The share of Te replaced by S required for ZnCd2Te3 (C2) to have a volume per atom of 32.48 Å³, within a tolerance of 0.50 Å³, is found through a series of PET-MAD-S 1.6+D3(BJ) calculations in UPET. Calculations are available only at the settings 0, 16.7, 50, 83.3 and 100 %.

The opening run is made at 16.7 % and gives 30.37 Å³.

This value is too low, and a single run does not show which direction to take, so a second run is made at 0 %. It gives 32.16 Å³.

With the result inside the tolerance, the search is complete after two runs.